The target is a density of 6.11 g/cm³ for GeSn2C (P-4m2), within 0.02 g/cm³. We calculate with r2SCAN in the unnamed plane-wave code to locate the pressure that gives it. Runs are available at 0, 1.5, 3 and 6 GPa and at no other setting.

Our first run uses 6 GPa and returns 6.52 g/cm³. It is known that pressure raises the density. As the present result is too high, the search continues with 1.5 GPa and finds 6.22 g/cm³. From the last two runs, a linear estimate puts the target at about −0.1 GPa. The run at 0 GPa, the nearest available setting, returns 6.11 g/cm³. With this the search reaches 6.11 g/cm³ within the tolerance and stops.